# Search over biaxial strain in the (100) plane for a target band gap of W4Se5S3 (Cm)

Calculations with GFN1-xTB in tblite 0.8.0 are used to find the biaxial strain in the (100) plane at which the band gap of W4Se5S3 (Cm) comes to 1.38 eV, within 0.02 eV. Only the settings -3.6, -2.4, -1.2 and 0 % are available for the runs.

A first run was made at −1.2 %, giving 1.45 eV. A second run at 0 % was needed, because the value was too high and one run alone gives no direction. It yielded 1.47 eV. The next run was made on the other side, at −2.4 %, because the last step had gone the wrong way. It gave 1.37 eV. This agrees with the target of 1.38 eV within the tolerance. The search is therefore completed, after three runs.